This search looks for the strain along [110] under uniaxial stress at which ZrVN2 (P4/mmm) reaches a volume per atom of 10.47 Å³, within 0.01 Å³. I ran the calculations with PBEsol in VASP. Calculations can be carried out at 0, +0.75, +1.5 and +2.25 % and at no other setting.

I started at 0 % and obtained 10.39 Å³. The last value was too low. Because stretching a crystal usually gives it more volume, I chose +1.5 % for the next run, and it gave 10.49 Å³. The target lies between the results at 0 % and +1.5 %, so I ran +0.75 % next. It gave 10.44 Å³. I found no setting that gives 10.47 Å³ within the tolerance. The settings +0.75 % and +1.5 % are adjacent, and their results lie on either side of the target without reaching it. Of the two, +1.5 % comes closest with 10.49 Å³. Interpolating linearly, the target would be reached at about +1.20 %.

The following table gives each run I performed, in the order in which it was done.

```
strain (%)  volume per atom (Å³)
0                          10.39
1.5                        10.49
0.75                       10.44
```